An effective hole mass of 0.098 mₑ, within 0.010 mₑ, is the target for a search among 12 crystals that contain phosphorus. Each candidate is calculated in turn with PBEsol in SIESTA. Listed below is the band gap of every candidate, as known from earlier calculations.

| candidate | structure | band gap (eV) |
|---|---|---|
| Ga4InP5 | R3m | 1.2 |
| GaIn3P4 | P-43m | 0.8 |
| Ga5As4P | R3m | 0.6 |
| Al2GaP3 | P3m1 | 1.4 |
| AlGaIn3As2P3 | Cm | 0.7 |
| Al2Ga4As3P3 | C2 | 1.4 |
| Ga3As2P | P6_3mc | 0.8 |
| Mg4PTe2Br | Pmm2 | 1.3 |
| Al4InP5 | R3m | 1.0 |
| Al2Ga3As4P | Cm | 1.2 |
| GaB2PN2 | P3m1 | 0.6 |
| Al6P5N | P31m | 1.4 |

Earlier results for crystals that contain phosphorus show that those with a larger band gap mostly have a larger effective hole mass. For crystals that contain phosphorus, this is used to guide the choice.

Calculation of the first candidate, Mg4PTe2Br, yields 0.696 mₑ.

As the last value lies above the target, Ga5As4P, with a smaller band gap of 0.6 eV, follows. It yields 0.092 mₑ.

This crystal is therefore the one sought, and the search ends after two runs.